Among 11 crystals that contain boron, a crystal with a formation energy of −0.204 eV/atom is sought, within a tolerance of 0.050 eV/atom. Each candidate is calculated in turn, with MACE-MPA-0+D3(BJ) in MACE 0.3.16. From previous calculations, the following values of the volume per atom are known for the candidates.

| candidate | structure | volume per atom (Å³) |
|---|---|---|
| AlB3PN3 | Cm | 11.1 |
| In2BP3 | Imm2 | 20.2 |
| Al2GaBN4 | Amm2 | 12.8 |
| AlBN2 | P-4m2 | 8.0 |
| AlGa2BN4 | Pmm2 | 11.7 |
| SrLi4B2O6 | P4_2/mnm | 10.7 |
| Al2BP3 | Imm2 | 17.0 |
| Ga2BP3 | Imm2 | 16.9 |
| InBN2 | Pmn2_1 | 9.5 |
| Al2BN3 | Cmc2_1 | 8.6 |
| RbBH8O7 | P-1 | 10.2 |

The choice is guided by a trend seen in earlier results for crystals that contain boron: where the volume per atom is larger, the formation energy is mostly higher as well.

The first calculation, for In2BP3, yielded −0.018 eV/atom. The result exceeds the target. The next candidate is therefore Ga2BP3, whose volume per atom is smaller at 16.9 Å³. Its result was −0.227 eV/atom. This identifies the crystal in question, and no further candidates were examined.